There are 10 crystals of two elements to choose from, and the one wanted has a maximum atomic spin moment of 2.009 μB, to within 0.100 μB. Its maximum atomic spin moment is found by calculations with PBE in CP2K, done for one candidate after another.

Earlier calculations give the density of states near the Fermi level for every candidate, as shown in the following table.

| candidate | structure | DOS within 0.2 eV of the Fermi level (states/eV per atom) |
|---|---|---|
| CoPt | R-3m | 1.1 |
| NiPt2 | fluorite | 2.2 |
| CoCu | C2/m | 0.9 |
| MnGe2 | I4/mcm | 0.5 |
| Co2Pd | CdI2 type | 0.9 |
| MnPd | P4/mmm | 0.4 |
| Fe3Pd | Cu3Au type | 1.1 |
| Al3Co | P-3m1 | 0.7 |
| FeMo | R-3m | 1.3 |
| MnO | P4_2/mmc | 0.5 |

For crystals of two elements, previous calculations suggest that a higher density of states near the Fermi level usually goes together with a smaller value of the maximum atomic spin moment. The search made use of this trend.

Starting with MnPd, the maximum atomic spin moment comes out as 4.320 μB. Since the result is above the target, a crystal with a higher density of states near the Fermi level is chosen next. This is FeMo, whose density of states near the Fermi level is 1.3 states/eV per atom, and it gives 1.957 μB. This result is close enough to the target of 2.009 μB, so the search ends with this crystal after two runs.